This search covers 13 crystals that contain carbon. The target is a density of 2.99 g/cm³, within 0.30 g/cm³, calculated with PBE in VASP 6.6.1 for one candidate at a time. Each candidate's mean atomic mass is known beforehand and given in the table.

| candidate | mean atomic mass (u) |
|---|---|
| BeC2 (R-3m) | 11.01 |
| SrC4 (Pmmm) | 27.13 |
| TiC3 (Cu3Au type) | 20.98 |
| W2MoC4 (I4/mmm) | 73.10 |
| ZrTi2C3 (P-3m1) | 37.17 |
| RuC2 (P6/mmm) | 41.70 |
| AlC (zinc blende) | 19.50 |
| HfC3 (Cu3Au type) | 53.63 |
| Bi4C (P4/mmm) | 169.59 |
| AlGaC4N4 (Cmmm) | 20.08 |
| CO (rock salt) | 14.00 |
| SiCN (Pnma) | 18.03 |
| SiC7 (Cm) | 14.02 |

Previous calculations on crystals that contain carbon show a tendency for the density to be higher when the mean atomic mass is higher, and this informs the selection.

For the first candidate, SiC7, the density is found to be 3.35 g/cm³. The result exceeds the target, so the search turns to a lower mean atomic mass. With BeC2, whose mean atomic mass is 11.01 u, the value is 2.85 g/cm³. With the target at 2.99 g/cm³, this result is close enough, and the search concludes with this crystal.